We search 11 point defects in crystals that contain lithium for a substitution energy of 2.4 eV. The tolerance is 0.3 eV. Candidates are calculated one at a time with r2SCAN in the unnamed code. Earlier calculations give the change in volume per atom of each candidate. The table lists these values.

```
candidate    crystal structure                                                                defect  change in volume (%)
LiMg7                    P-6m2  Cu-doped, +0.5% biaxial strain in the (0001) plane, cell of 24 atoms                 −2.00
LiAl10CuO16               P2/m                                            Zn-doped, cell of 28 atoms                  1.23
LiTi2O4                   Imm2                                             N-doped, cell of 35 atoms                  0.98
LiTaO3                     R3c                                            As-doped, cell of 40 atoms                  2.56
Li2MnCoP2                P-4m2                                            Zn-doped, cell of 48 atoms                  0.60
Li4TiNb3                  R-3m     Mn-doped, −1% biaxial strain in the (111) plane, cell of 32 atoms                 −0.10
Li2PNO2                 Cmc2_1                                            Sn-doped, cell of 36 atoms                  6.07
LiNbO2                P6_3/mmc                                             F-doped, cell of 32 atoms                  0.92
LiCl                 rock salt                                            Ag-doped, cell of 54 atoms                  1.55
Cs2LiYCl6                Fm-3m                                            Rb-doped, cell of 40 atoms                 −0.51
Li4HN                   I4_1/a                                             C-doped, cell of 24 atoms                  3.48
```

The trend holds within point defects in crystals that contain lithium. Earlier results link a larger change in volume per atom to a higher substitution energy in most cases. So the change in volume per atom guides the choice.

Starting with Ag-doped LiCl, we obtain 3.1 eV. Above the target, so we move to a smaller change in volume per atom. N-doped LiTi2O4 (0.98 %) yields 2.6 eV. That crystal meets the target of 2.4 eV. The search ends after two runs.